## On the share of Ti replaced by Ge needed for a given formation energy in TiO2 (I4/mmm)

Which share of Ti replaced by Ge gives TiO2 (I4/mmm) a formation energy of -3.0503 eV/atom, within 0.0800 eV/atom, is determined here by calculations with LDA in VASP 6.6.1. Runs could be performed at 0, 25, 50, 75 and 100 % and at no other settings.

A first calculation at 100 % gives -1.8359 eV/atom. With the first run placed at the extreme end of the range and its result too high, the search could only move in one direction. 75 % was therefore tried next, giving -2.2209 eV/atom. On a straight line through the two latest results, the target falls at about 21 %, and the run at 25 %, the nearest available setting, gives -3.0323 eV/atom. Since this is within the tolerance of the target value, the search was complete after three runs.